## Finding the biaxial strain in the (11-20) plane that gives Mg4Zn3O7 (R3m) a chosen density

For Mg4Zn3O7 (R3m), we searched for the biaxial strain in the (11-20) plane at which the density equals 5.36 g/cm³ to within 0.01 g/cm³, using rigid-ion Morse as implemented in LAMMPS. Only the settings -4.5, -3, -1.5 and 0 % are accessible in these calculations.

Starting at -1.5 %, we obtain 5.26 g/cm³. Our value is too low. We know that stretching a crystal usually lowers its density, so the next setting to try is -3 %, and it yields 5.36 g/cm³. The result falls within the tolerance, which completes the search after two runs.